Problem: find the biaxial strain in the (0001) plane for which the band gap of In2AsP (P3m1) equals 0.518 eV within a tolerance of 0.030 eV. Calculations use HSEsol in the unnamed plane-wave code. All structures had been relaxed with r2SCAN before these calculations were made. Consider only 0, +1, +2 and +3 %, since runs at any other setting are not possible here.

Start with +1 %. The result is 0.599 eV. Too high. To learn which way to move, a second run follows at +2 %, giving 0.460 eV. The settings +1 % and +2 % are neighbours, and the target 0.518 eV lies between their results, but neither result is within the tolerance. The closer of the two is +2 %, with 0.460 eV. Linear interpolation between the two results reaches the target at about +1.6 %.